The aim was to find the shear strain between [110] and [001] at which the Fermi velocity of LuInCu2 (Heusler) reached 7.232 ×10⁵ m/s, within 0.005 ×10⁵ m/s. Calculations with PBEsol in VASP 6.6.1 were used. Runs were possible only at 0, +0.75, +1.5 and +2.25 %.

At 0 %, the first run gave 7.258 ×10⁵ m/s. An initial value above the target, obtained at the limit of the range, left settings on only one side to try. Next was +1.5 %: 7.193 ×10⁵ m/s. From a straight line through the last two points, the target lay at about +0.60 %. A run at the nearest available setting, +0.75 %, returned 7.231 ×10⁵ m/s. This was close enough to 7.232 ×10⁵ m/s to end the search. In total it took three runs.